Among 14 crystals of space group P6_3/mmc that contain carbon, which one has a mean nearest-neighbour distance close to 2.0433 Å? We accept anything within 0.0200 Å. Each run is an LDA calculation in VASP.

We do know the mean atomic mass of every candidate. The table lists it:

| candidate | mean atomic mass (u) |
|---|---|
| Ta3AlC2 | 98.98 |
| HfNb2C | 94.08 |
| Ti2InC | 55.64 |
| ZrNb2C | 72.26 |
| Cr2GaC | 46.43 |
| Ti2GaC | 44.37 |
| GeC | 42.32 |
| SnC | 65.36 |
| Ti2SnC | 56.61 |
| SiC | 20.05 |
| Cr2GeC | 47.16 |
| HfC | 95.25 |
| TiC | 29.94 |
| Hf2SnC | 121.93 |

For crystals of space group P6_3/mmc that contain carbon, a higher mean atomic mass mostly goes with a larger mean nearest-neighbour distance. That is what earlier results show. So it guides which candidate we pick.

First up is ZrNb2C, which gives 2.4073 Å.

Too high. We move to SiC, whose mean atomic mass is lower at 20.05 u. That gives 1.7745 Å.

Use the last two results for a linear estimate. It gives a mean atomic mass near 42.23 u. The best match left is GeC, at 42.32 u, which gives 1.8601 Å.

That is too low. So we want a crystal whose mean atomic mass is higher. We take SnC, with a mean atomic mass of 65.36 u. It gives 2.0554 Å.

That result falls inside the tolerance. The search ends here with this crystal, after four runs.